**Finding a crystal with a set effective electron mass among crystals that contain lead**

The question in this part is which of 13 crystals that contain lead has an effective electron mass of 0.816 mₑ, within 0.050 mₑ, where the effective electron mass is calculated for one candidate at a time with PBEsol in Quantum ESPRESSO 7.5.

For each of the candidates, the minimum direct gap had already been calculated previously, and the values are listed below.

```
candidate,minimum direct gap (eV)
Pb2OF5 (C2/m),1.453
CaLiNbPbO6 (F-43m),2.098
Y2ZrPbO6 (R32),1.942
K2GePbO4 (C2),2.998
HfSi3PbO9 (P-6c2),3.889
ZnPbO2 (P4/nmm),1.151
Cs2SnPbI6 (P4/mmm),0.583
Ta2PbBi2O9 (I4/mmm),2.728
CaPbS2 (R-3m),1.613
GePbB2O6 (R-3),4.320
Zn4PbTe4Se (R3m),0.630
K4PbTe3 (I4/mcm),1.012
BaPbC2S2N2Cl2 (Pm),2.913
```

Since earlier results for crystals that contain lead show that a larger minimum direct gap generally comes with a larger effective electron mass, this was used as a guide in the search.

I started with ZnPbO2, and its effective electron mass comes out as 0.258 mₑ. The result is too low, which points to a larger minimum direct gap. The next candidate is therefore Ta2PbBi2O9, with a minimum direct gap of 2.728 eV, and it gives 0.457 mₑ. The value is below the target, so the search moves to a candidate with a larger minimum direct gap. This is HfSi3PbO9, whose minimum direct gap is 3.889 eV, and it gives 1.588 mₑ. A linear estimate from the last two results places the target near a minimum direct gap of 3.097 eV. Among the candidates left, K2GePbO4 is closest at 2.998 eV, and its result is 1.347 mₑ. Because the last result is too high, BaPbC2S2N2Cl2 was taken next, as its minimum direct gap of 2.913 eV is smaller, and the calculation gives 0.796 mₑ. As this falls within the allowed deviation from 0.816 mₑ, this crystal is the one that was sought, and the search stopped here.